For Co2PdRuSi8 (Pmmm), we search for the pressure that gives a lattice parameter c of 7.518 Å within 0.010 Å, calculating each setting with PET-OMat-S in UPET. Keep in mind that calculations are available only at 0, 4, 8, 12 and 16 GPa, so the answer has to be one of these settings.

We start at 0 GPa and obtain 7.589 Å. So far the result is too high. Recall that pressure usually shortens the lattice parameters. Following that, we try 8 GPa next and obtain 7.450 Å.

Fitting a straight line to the last two results suggests 4.1 GPa. Rounding to the nearest available setting, we run 4 GPa and get 7.517 Å. The result lies within the tolerance, and we are done.